We wish to know the pressure at which the density of Sr2CaHf2O7 (I4mm) comes to 6.72 g/cm³, give or take 0.01 g/cm³. Calculations with PET-MAD-S 1.6, carried out in UPET 0.3.1, will settle the question. Only the settings 0, 1.5, 3 and 4.5 GPa can be computed. Intermediate values are not available.

The opening run is made at 0 GPa, and it returns 6.59 g/cm³.

Our value is too low at this stage. Since pressure raises the density, the next setting to try is 3 GPa, and it gives 6.72 g/cm³.

We are within the tolerance, so the search is complete.